## Locating a target value of minimum direct gap among crystals that contain sulfur

We sought, among 9 crystals that contain sulfur, a crystal with a minimum direct gap of 0.75 eV, within 0.03 eV. The minimum direct gap was calculated for one candidate at a time with rev-vdW-DF2 in VASP. The structures employed here were taken from earlier relaxations performed with rVV10. The candidates and their known mean atomic mass are as follows.

<table>
<tr><th>candidate</th><th>mean atomic mass (u)</th></tr>
<tr><td>Mo2TeS3 (P3m1)</td><td>69</td></tr>
<tr><td>ScGe2SbS5 (P3m1)</td><td>52</td></tr>
<tr><td>SnBiSbS4 (R3m)</td><td>83</td></tr>
<tr><td>SnS (Pnma)</td><td>75</td></tr>
<tr><td>H12C22SN2O2 (P-1)</td><td>9</td></tr>
<tr><td>W2MoS6 (Cm)</td><td>73</td></tr>
<tr><td>GeSb2Te2S2 (R3m)</td><td>91</td></tr>
<tr><td>CdSnSeS (R3m)</td><td>86</td></tr>
<tr><td>GeSnS2 (Pmc2_1)</td><td>64</td></tr>
</table>

Previous results for crystals that contain sulfur show a general tendency for the minimum direct gap to be smaller when the mean atomic mass is higher, and candidates were chosen with this in mind. We began with SnS, obtaining a minimum direct gap of 1.05 eV. This is too high, so a crystal with a higher mean atomic mass was chosen next: GeSb2Te2S2, with a mean atomic mass of 91 u. It gives 0.71 eV. From the last two results, a linear estimate gives a mean atomic mass of approximately 89 u. Among the candidates not yet calculated, CdSnSeS (86 u) is nearest, and its value is 0.72 eV. This is the crystal sought, identified after three runs.